One at a time, 13 arsenic-doped crystals are calculated with r2SCAN+rVV10 in the unnamed code until one reaches a maximum gap near the Fermi level of 1.325 eV, within 0.040 eV.

Earlier calculations provide these changes in volume per atom for the candidates:

```json
[
  {"candidate": "Cu2SiS3", "crystal structure": "Cmc2_1", "defect": "As-doped, cell of 36 atoms", "change in volume (%)": 0.950},
  {"candidate": "ZnHgS2", "crystal structure": "P3m1", "defect": "As-doped, cell of 36 atoms", "change in volume (%)": 0.512},
  {"candidate": "Pt2Bi2O7", "crystal structure": "Fd-3m", "defect": "As-doped, cell of 44 atoms", "change in volume (%)": -0.527},
  {"candidate": "Ga3Se2S", "crystal structure": "P3m1", "defect": "As-doped, cell of 36 atoms", "change in volume (%)": -0.816},
  {"candidate": "CdGeP2", "crystal structure": "I-42d", "defect": "As-doped, cell of 32 atoms", "change in volume (%)": 0.897},
  {"candidate": "HgCN2", "crystal structure": "P2_1/c", "defect": "As-doped, cell of 32 atoms", "change in volume (%)": 1.862},
  {"candidate": "W2Mo2Te5Se2S", "crystal structure": "Cm", "defect": "As-doped, cell of 24 atoms", "change in volume (%)": -1.414},
  {"candidate": "ZnS", "crystal structure": "P6_3mc", "defect": "As-doped, cell of 32 atoms", "change in volume (%)": 2.010},
  {"candidate": "LiNbO2", "crystal structure": "P6_3/mmc", "defect": "As-doped, cell of 32 atoms", "change in volume (%)": 8.386},
  {"candidate": "Ge4SnTe4Se", "crystal structure": "R3m", "defect": "As-doped, cell of 30 atoms", "change in volume (%)": -2.894},
  {"candidate": "In4CuAg3Te8", "crystal structure": "P-4", "defect": "As-doped, cell of 32 atoms", "change in volume (%)": -1.636},
  {"candidate": "MgAl2O4", "crystal structure": "Cmcm", "defect": "As-doped, cell of 70 atoms", "change in volume (%)": 1.933},
  {"candidate": "ThSeO", "crystal structure": "P4/nmm", "defect": "As-doped, cell of 24 atoms", "change in volume (%)": 0.335}
]
```

In earlier results for arsenic-doped crystals, those with a larger change in volume per atom mostly have a larger maximum gap near the Fermi level. The choice of candidate follows this trend.

1. The search starts with As-doped ZnHgS2, which gives 0.290 eV.
2. Since the result lies below the target, As-doped ZnS comes next, with a larger change in volume per atom of 2.010 %. Its value is 1.141 eV.
3. Below the target. Next is As-doped LiNbO2, whose change in volume per atom is larger at 8.386 %, giving 1.339 eV.

This is the crystal the search was looking for.